The question considered here is which biaxial strain in the (001) plane gives ZrNb2N3 (Immm) a density of states near the Fermi level of 0.350 states/eV per atom, to within 0.004 states/eV per atom. It is answered with PBEsol calculations carried out in VASP. The set of settings at which calculations were possible is limited to -2, -1, 0, +1 and +2 %.

The starting point is 0 %, for which the calculation returns 0.385 states/eV per atom.

This value is too high. Since a single run does not indicate in which direction to proceed, a second calculation is made at −2 %, which yields 0.348 states/eV per atom. With this result inside the tolerance, the search is complete after two runs.